Target: maximum atomic spin moment of FeNi (P4/mmm) equal to 2.60 μB within 0.01 μB, varying pressure. Method PBE, code GPAW. Only 0, 5, 10 and 20 GPa can be run, and nothing in between.

At 0 GPa the result is 2.63 μB.

Too high at the extreme setting means the remaining settings are all on one side. The next run uses 5 GPa and returns 2.59 μB.

That is within the tolerance of the target, so the search stops here after two runs.